This section looks at the formation energy of Cu2AgPd3Sn2 (Pm). We look for the share of Pd replaced by Au where it equals −0.03 eV/atom, within 0.01 eV/atom. All runs use PBE in VASP 6.6.1. The runs are limited to 0, 33.3, 66.7 and 100 %.

The first run is at 0 %. It gives −0.25 eV/atom. The search started at one end of the range, and the result was too low. That leaves only the settings on one side. I chose 66.7 % for the next run. The result was −0.12 eV/atom. The result moved toward the target but fell short. We take a further step, to 100 %, and get −0.04 eV/atom. This result is within the tolerance. The search took three runs in total.